At which biaxial strain in the (010) plane does the strain normal to the plane of ZrCu (Cm) come to 3.189 %, within 0.300 %? This is determined here with PBEsol calculations carried out in the unnamed code. For this question, the available settings are -3, -1.5, +1.5 and +3 %. Runs at any setting in between cannot be made.

Starting at +3 %, the calculation returns -3.091 %. A crystal that is stretched in a plane usually gets thinner across it, as is known from physics. With the current value too low, this fixes the side on which the next setting lies, and -1.5 % was therefore run. Its result was 1.462 %. The last two runs define a straight line that crosses the target at about -3.2 %. Of the available settings, -3 % is closest, and it yields 3.032 %. This is close enough to the target to end the search, which took three runs in total.